Using r2SCAN+D3(BJ) in VASP, we calculate the volume per atom of PtTeS (P3m1) at several values of the pressure until it reaches 20.43 Å³, within 0.03 Å³. Here the available settings are 0, 0.5, 1 and 1.5 GPa, and results exist for no others.

We begin at 0 GPa and obtain 20.80 Å³. As the value we have is too high, we use the fact that pressure lowers the volume per atom to decide where to go next. This points to 0.5 GPa, for which the calculation gives 20.60 Å³. On a straight line through the last two points, the target lies at about 0.93 GPa. The closest setting we can use is 1 GPa, and there the result is 20.42 Å³. Since this lies within the tolerance of the target value, we stop here, having made three runs in total.